**Search for the biaxial strain in the (0001) plane that gives NaNbSe2 (P6_3/mmc) a target volume per atom**

The question is at which biaxial strain in the (0001) plane the volume per atom of NaNbSe2 (P6_3/mmc) reaches 19.57 Å³, within 0.06 Å³. Calculations with PBEsol in VASP 6.6.1 answer it. No runs can be made at settings other than -2.4, -1.2, 0, +1.2 and +2.4 %.

A first run at 0 % gives 19.93 Å³.
The current value is too high. It is known that stretching a crystal usually gives it more volume. The next setting is chosen on that basis. The run uses -2.4 %. It gives 19.30 Å³.
Drawing a straight line through the last two runs puts the target at about -1.4 %. The run is made at -1.2 %, as close as possible. It gives 19.61 Å³.
The target of 19.57 Å³ is met within the tolerance. The search stops here.